## Setting strain along [001] under uniaxial stress for a target band gap in In2SiGeO7 (Cm)

The question is at which strain along [001] under uniaxial stress the band gap of In2SiGeO7 (Cm) reaches 4.83 eV, within 0.01 eV. Calculations with GLLB-SC in GPAW 26.7.0 answer it. These calculations start from structures relaxed with PBEsol. Each run must use one of the settings -1.6, -0.8, 0, +0.8 and +1.6 %.

At 0 % the result is 4.89 eV. This is too high. One run does not show which way to go. A second run at -1.6 % gives 4.94 eV. A straight line through the last two runs reaches the target at about +1.92 %. The nearest available setting is +1.6 %. It gives 4.84 eV. The result matches the target of 4.83 eV within the tolerance. The search stops after three runs.